Setting the biaxial strain in the (0001) plane to reach a wanted volume per atom for Zr2Ti2CN3 (R-3m)

Let us find the biaxial strain in the (0001) plane at which Zr2Ti2CN3 (R-3m) reaches a volume per atom of 10.949 Å³, to within 0.020 Å³. We try settings one at a time, calculating each with CP2K 2026.2 at the PBEsol level. The available settings are limited to -0.75, 0, +0.75 and +1.5 %.

As a starting point we take 0 %, which gives 10.855 Å³. The current value is too low, and stretching a crystal usually gives it more volume. Both together point to +1.5 % as the next setting. Running it gives 11.066 Å³.

Using a linear estimate through the last two points gives about +0.67 %. The nearest setting is +0.75 %, and there the value is 10.963 Å³. The result falls within the tolerance, so the search is finished after three runs.